We want to know at which biaxial strain in the (0001) plane the volume per atom of AlFeBi2O6 (R3) comes to 12.450 Å³, allowing a deviation of 0.040 Å³. Calculations with MACE-MPA-0 in MACE give the answer. The set of allowed settings is limited to 0, +1, +2 and +3 %.

As a starting point, we take +3 %. The result is 12.956 Å³. At this point the value is too high. It is known that stretching a crystal usually gives it more volume, so the search moves to +2 %. The result there is 12.746 Å³. From the last two runs, a linear estimate gives about +0.6 %. The run at +1 %, the nearest setting available, yields 12.545 Å³. That step was in the right direction, but short of the target. A run further on, at 0 %, gives 12.356 Å³. No available setting meets the tolerance. The neighbouring settings 0 % and +1 % give results on either side of 12.450 Å³, and of these 0 % comes closest with 12.356 Å³. Interpolating linearly between them, the target would be reached at about +0.5 %.